Screening crystals that contain oxygen for a target net spin moment per atom

Using PBEsol in the unnamed code, I calculate the net spin moment per atom of 8 crystals that contain oxygen one at a time until one reaches 0.996 μB within 0.040 μB. The table gives the density of states at the Fermi level of each candidate, taken from earlier calculations.

```
candidate  structure  DOS at the Fermi level (states/eV per atom)
V2O3            R-3c                                        0.188
Gd2TiCoO6      Fm-3m                                        1.039
La2TiCoO6      Fm-3m                                        0.213
TiCr3O6           R3                                        0.383
MgFeO2          R-3m                                        0.440
CdCo3O4           Pm                                        0.767
Ba2VBiO6          Pm                                        0.229
Pr2TiCoO6      Fm-3m                                        2.008
```

The choice follows what earlier results show for crystals that contain oxygen, namely that the net spin moment per atom tends to rise with the density of states at the Fermi level. For V2O3, the first candidate, the net spin moment per atom comes out as 0.436 μB. Since this falls short, the next candidate should have a higher density of states at the Fermi level. I choose CdCo3O4, at 0.767 states/eV per atom, and get 1.105 μB. Above the target. A crystal with a lower density of states at the Fermi level comes next, TiCr3O6 with 0.383 states/eV per atom, giving 0.200 μB. Too low, so I move to a higher density of states at the Fermi level and pick MgFeO2 (0.440 states/eV per atom). The result is 1.000 μB. With this crystal the search is complete after four runs.